**Selecting from crystals that contain sodium by band gap**

Which of 13 crystals that contain sodium has a band gap of 2.269 eV, within 0.090 eV? The band gap is calculated for one candidate at a time with PBE in VASP. Known values of formation energy, from earlier calculations, are collected in the table below for all candidates.

\begin{tabular}{lr}
\hline
candidate & formation energy (eV/atom) \\
\hline
NaScBi2Sb2 (Amm2) & -0.31 \\
NaNbH3O (P-1) & -0.60 \\
NaLaHf2Se6 (Amm2) & -1.30 \\
NaSc2AgO4 (C2/m) & -2.50 \\
Ba4NaSb3O (I4/mcm) & -1.31 \\
NaLiBi2O6 (Cmmm) & -1.05 \\
KNaPd4O6 (R3m) & -0.80 \\
Ba3Na2Sr3 (R3m) & 0.06 \\
NaCaIn3P4 (P-43m) & -0.34 \\
KNa2S3 (Amm2) & -0.85 \\
NaLiSc2Se4 (P4/mmm) & -1.42 \\
Na3ScI6 (Fm-3m) & -1.21 \\
NaLaHf2S6 (Amm2) & -1.54 \\
\hline
\end{tabular}

For crystals that contain sodium, earlier results point to a trend: a higher formation energy mostly comes with a smaller band gap. The choice of candidates follows it.

1. First comes KNaPd4O6, whose band gap comes out as 0.210 eV.
2. With the value below the target, NaSc2AgO4 is tried next for its lower formation energy of −2.50 eV/atom. The result is 2.239 eV.

The target of 2.269 eV is met within the tolerance by this crystal, and no further candidates are needed.